Adjustment of biaxial strain in the (0001) plane to reach a chosen band gap for W4SeS7 (P3m1)

The question addressed here is at which biaxial strain in the (0001) plane the band gap of W4SeS7 (P3m1) equals 0.71 eV to within 0.01 eV. Calculations with PBE+D3(BJ) in VASP 6.6.1 are used to answer it. The available runs are restricted to the settings -1, -0.5, 0, +0.5 and +1 %.

At 0 %, the first run yields 0.76 eV. This is above the target, and a single run does not show in which direction to move. A second run is therefore made at -1 %. It gives 0.78 eV.

The last change went in the wrong direction. The next run is therefore placed on the other side, at +1 %, and gives 0.69 eV. From the last two runs, a linear estimate puts the target at approximately +0.56 %. The next run is therefore at +0.5 %, the nearest setting available, and gives 0.75 eV. No available setting reproduces the target of 0.71 eV within the tolerance. It lies between the results for the neighbouring settings +0.5 % and +1 %, of which +1 % is closer, with 0.69 eV. Linear interpolation between the two gives about +0.83 %.

Listed in chronological order, the runs were as follows.

```
strain (%)	band gap (eV)
0	0.76
-1	0.78
1	0.69
0.5	0.75
```